The aim is a formation energy of -0.6441 eV/atom (tolerance 0.0080 eV/atom) for Cd6SeS5 (Cm), to be reached by varying the share of S replaced by Te. Calculations use PET-OMat-S in UPET. Runs can be carried out only at 0, 40, 60, 80 and 100 %, with no intermediate settings.

The first run, at 60 %, gives -0.5282 eV/atom.

The value is too high. To learn which way to move, a second run at 40 % is made, giving -0.5588 eV/atom.

The change was in the right direction but too small. Moving further, to 0 %, yields -0.6413 eV/atom.

This lies within the tolerance, and the search ends after three runs.